This entry determines the share of Ba replaced by Sr at which the density of BaNiO2 (Cmcm) reaches 5.446 g/cm³, within 0.030 g/cm³, using SevenNet-l3i5 calculations in SevenNet 0.13.0. Runs exist for 0, 25, 50, 75 and 100 % only.

The first run, at 0 %, gives 5.919 g/cm³.

Too high a value at the very first setting, which lies at one end of the range, leaves settings on one side only. Of these, 25 % is tried next and gives 5.755 g/cm³.

On a straight line through the previous two results the target falls at about 72 %. Running at 75 %, the nearest setting, gives 5.433 g/cm³.

That result meets the target of 5.446 g/cm³ within the tolerance, so no further runs are needed.